## Reaching a target volume per atom in LaCl3 (P6_3/m) through the biaxial strain in the (0001) plane

The question is at which biaxial strain in the (0001) plane the volume per atom of LaCl3 (P6_3/m) reaches 27.884 Å³, within 0.080 Å³. I answered it with PBE calculations in VASP. Only 0, +1.2, +2.4 and +3.6 % are available as settings for the runs.

The first run, at 0 %, gives 27.285 Å³.

So far the value is too low. The next setting follows from the fact that stretching a crystal usually gives it more volume, which points to +2.4 %. Its result is 28.036 Å³.

The target lies between the results at 0 % and +2.4 %, so the next run is at +1.2 %, between the two. It gives 27.658 Å³.

The search ends without a match. The results for +1.2 % and +2.4 %, which are adjacent settings, bracket 27.884 Å³, yet both miss the tolerance. Best is +2.4 % with 28.036 Å³, and interpolating linearly gives about +1.9 %.

Below is each run in turn, in the same order as in the text above.

```
strain (%)  volume per atom (Å³)
0                         27.285
2.4                       28.036
1.2                       27.658
```